Among 15 crystals of space group R-3m that contain silver, one with a Debye temperature of 310.37 K, within 6.00 K, is sought. Candidates are calculated one at a time with EAM in LAMMPS 22 Jul 2025. Each candidate's mean atomic mass, known beforehand, is given below.

```
candidate  mean atomic mass (u)
AgW3                        165
Ag6Au7                      156
NiAg                         83
Al5Ag2                       50
Ag4Pt                       125
Ag3Au2                      144
AgPt                        151
CoCu2Ag                      73
Co4Ag3Pd                     83
Al7Ag                        37
Ti2Co3Ag                     63
Cu3Ag2                       81
AlCoAg2                      75
Ag4Au                       126
Co2Ni2Ag                     69
```

Earlier results for crystals of space group R-3m that contain silver show that those with a higher mean atomic mass mostly have a lower Debye temperature. The choice of candidate follows this rule.

The first candidate is AgPt, with a Debye temperature of 247.78 K. This result is too low, so a crystal with a lower mean atomic mass is taken next: Ag4Pt, with a mean atomic mass of 125 u. It gives 229.13 K. Against expectation from the mean atomic mass, the result for Ag4Pt lies further from the target. Further candidates follow. Since the result is too low, CoCu2Ag is taken next, with its lower mean atomic mass of 73 u. It gives 272.93 K. The result is too low, which points to a lower mean atomic mass. The next candidate is therefore Al5Ag2, with a mean atomic mass of 50 u, and it gives 310.77 K. This crystal is therefore the one sought, found after four runs.